Out of 11 crystals that contain zirconium, one is sought whose formation energy equals −0.834 eV/atom within 0.100 eV/atom. The formation energy is computed candidate by candidate with PBE in VASP 6.6.1.

For each candidate the mean atomic mass is known in advance, as listed below.

| candidate | structure | mean atomic mass (u) |
|---|---|---|
| ZrTiGe2O6 | Fm-3m | 38.03 |
| Sc8Zr3Fe4 | Fm-3m | 57.11 |
| ZrTiSi4 | Amm2 | 41.91 |
| Zr3SiGe2O12 | P2 | 35.50 |
| ZrTi3O8 | Cmmm | 30.23 |
| Zr4CoAs | P4/mcc | 83.13 |
| SrZr2SnO6 | Amm2 | 48.48 |
| Zr3TiTe2O6 | Pm | 56.06 |
| BaZr2SnO6 | Amm2 | 53.45 |
| LaZrGa2Pb2 | Amm2 | 130.66 |
| Sr2ZrHfS6 | P-3m1 | 63.73 |

Earlier results for crystals that contain zirconium show that a higher mean atomic mass mostly goes with a higher formation energy. This trend guides the choice of candidates.

1. First, LaZrGa2Pb2 is examined. Its formation energy is −0.320 eV/atom.
2. Since the result is too high, a candidate with a lower mean atomic mass is chosen. Sr2ZrHfS6 has a mean atomic mass of 63.73 u and gives −1.664 eV/atom.
3. Too low a value calls for a higher mean atomic mass. The candidate Zr4CoAs, with 83.13 u, is calculated next and gives −0.566 eV/atom.

The search ends without a match. The results so far and the rule that guided the search put the mean atomic mass of the wanted crystal between 63.73 u and 83.13 u. None of the untried candidates falls in that range. The closest result was that of Zr4CoAs, at −0.566 eV/atom.